# Tuning the mean nearest-neighbour distance of Al4SeC2S (I-4) through the shear strain between [100] and [001]

For Al4SeC2S (I-4), the shear strain between [100] and [001] is varied until the mean nearest-neighbour distance reaches 2.063 Å within 0.001 Å. Each run is a TM calculation in VASP 6.6.1. Results are available for 0, +1.8, +3.6 and +5.4 %, and nowhere in between.

A first calculation at 0 % yields 2.072 Å.
Starting from an end of the range produced a value that was too high, so all remaining candidates lie on one side. Next in line is +1.8 %, with a result of 2.068 Å.
Following a straight line through the last two points, the target should be reached near +4.0 %. At +3.6 %, the closest available setting, the result is 2.064 Å.
With the target of 2.063 Å met within the tolerance, the search ends.

Below is a record of each run described so far, listed in the order in which it was carried out.

| strain (%) | mean nearest-neighbour distance (Å) |
|---|---|
| 0 | 2.072 |
| 1.8 | 2.068 |
| 3.6 | 2.064 |